I am looking for a crystal among 9 crystals that contain carbon whose effective electron mass is 0.361 mₑ, give or take 0.020 mₑ. Each candidate is calculated separately with PBEsol in Quantum ESPRESSO 7.5. I did not relax the structures in this step. They had been relaxed with PBE beforehand.

I collected the band gap of the candidates from earlier calculations in the following table.

| candidate | band gap (eV) |
|---|---|
| Li3LaSeC (P3m1) | 1.6 |
| NaLi2C3N3O3 (Cm) | 4.6 |
| Na2LiC3N3O3 (Cm) | 4.5 |
| SiC (wurtzite) | 2.2 |
| CaSc2CO2 (I4/mmm) | 0.6 |
| Na2MgC2O6 (R-3) | 4.4 |
| SiSnC2 (P3m1) | 1.2 |
| Si2SnC3 (P3m1) | 0.7 |
| TiSiC2 (P3m1) | 1.1 |

Earlier results for crystals that contain carbon show that those with a larger band gap mostly have a larger effective electron mass. I used this to guide the choice.

I began with Si2SnC3. Its effective electron mass comes out as 0.311 mₑ. The value lies below the target, which points to a larger band gap. The next candidate is SiSnC2, with 1.2 eV, and it yields 0.365 mₑ. The result meets the target value 0.361 mₑ, so this is the crystal I was looking for.